It is to be determined at which biaxial strain in the (010) plane the in-plane stress of Mg3B5C (Amm2) reaches 4.96 GPa, within 1.00 GPa. This is answered by calculations with PET-OMAD-S in UPET 0.3.1. No setting other than -2.4, -1.2, +1.2 and +2.4 % can be used in a run.

The initial setting is -2.4 %, for which the calculation gives -11.66 GPa.

The value obtained so far is too low. Since more stretching needs more tensile stress, the next run is made with -1.2 %, which gives -5.27 GPa.

From a linear estimate based on the last two results, the target is expected near +0.7 %. The closest setting that can be used is +1.2 %, where 4.42 GPa is obtained.

The target is thereby met within the tolerance, so no further runs are made.